At which strain along [001] under uniaxial stress does the volume per atom of CaCdAsI (Pmm2) reach 37.414 Å³, within 0.010 Å³? This is determined here through PBEsol calculations in VASP. Calculations are available only at the following settings: 0, +1, +2 and +3 %.

The run at 0 % returns 37.254 Å³.

At this stage the result is too low. It is known that stretching a crystal usually gives it more volume. The search therefore moves to +1 %, where the value is 37.319 Å³.

A linear estimate from the last two results places the target near +2.5 %. At +2 %, the closest setting available, the value is 37.388 Å³.

The last step went in the right direction but not far enough, so +3 % is tried next. It gives 37.460 Å³.

The results for the adjacent settings +2 % and +3 % enclose the target of 37.414 Å³, yet both lie outside the tolerance. The search thus ends without a match. The better of the two is +2 %, at 37.388 Å³. Linear interpolation between the results indicates a crossing at about +2.4 %.